Locating a target value of band gap among crystals of four elements

This section describes a search among 12 crystals of four elements for a band gap of 0.4 eV (tolerance 0.1 eV). Candidates were calculated sequentially with r2SCAN in the unnamed plane-wave code. The formation energy of each candidate, as known from earlier calculations, is listed in the table below.

| candidate | structure | formation energy (eV/atom) |
|---|---|---|
| NiPtSiGe | P2_1 | -0.46 |
| ZnAg2GeTe4 | I-4 | -0.22 |
| KScHf2O6 | P4/mmm | -3.19 |
| GaIn2AsP2 | Cc | -0.41 |
| TiCu2HgTe4 | I-42m | -0.31 |
| Th4Se3SO4 | I4mm | -3.26 |
| ZrVW2N2 | Amm2 | -0.58 |
| InCuSeS | Cc | -0.61 |
| Sr2ZrPdO6 | Fm-3m | -2.62 |
| Nb2Ag2N3F3 | C2 | -1.42 |
| ZrHf6C4N3 | R3m | -1.50 |
| Zn2InAgSe4 | Cm | -0.65 |

Previous results for crystals of four elements show a general tendency for the band gap to be smaller when the formation energy is higher, and candidates were chosen with this in mind.

1. The first candidate is GaIn2AsP2, for which the band gap comes out at 1.0 eV.
2. The value lies above the target. The next candidate, ZnAg2GeTe4, has a higher formation energy of -0.22 eV/atom and yields 0.4 eV.

This crystal is therefore the one sought, and the search ends here.